At which share of Sn replaced by Ge does SiSn (zinc blende) reach a Young's modulus of 111.2 GPa, within 2.0 GPa? I worked this out with PET-OMat-S calculations in UPET 0.3.1. For the setting itself, the options are limited to 0, 25, 50, 75 and 100 %.

I started at 0 %, which gave 88.1 GPa. Because the starting run was at the edge of the settings and fell short, the candidates narrowed to one side. Running 50 % gave 99.7 GPa. A linear estimate from the last two runs gives about 100 %. Running at 100 %, the nearest setting available, gave 128.1 GPa. Drawing a straight line through the last two results puts the target near 70 %, so I went to the closest setting, 75 %, and got 111.8 GPa. This lands close enough to the target of 111.2 GPa, and the search ended after four runs.

For reference, here are all of these runs in a table, in the order they were done.

| share replaced (%) | Young's modulus (GPa) |
|---|---|
| 0 | 88.1 |
| 50 | 99.7 |
| 100 | 128.1 |
| 75 | 111.8 |